PBEsol calculations in Quantum ESPRESSO 7.5 are used to find the pressure at which the volume per atom of TiRuS4 (Cmmm) equals 17.91 Å³ to within 0.06 Å³. Runs are available at 0, 2.5, 5, 7.5 and 10 GPa and at no other settings.

The search opens with a run at 7.5 GPa, which gives 16.96 Å³. The value obtained so far is too low. Since pressure lowers the volume per atom, the next run uses 5 GPa, which gives 17.25 Å³.

A straight line through the last two runs reaches the target at about −0.7 GPa. The nearest available setting is 0 GPa, which gives 17.94 Å³. That is within the tolerance, and the search stops here, after three runs in total.

Below is a summary of all runs described in this section, in the order in which they were carried out.

```
pressure (GPa)  volume per atom (Å³)
7.5                            16.96
5                              17.25
0                              17.94
```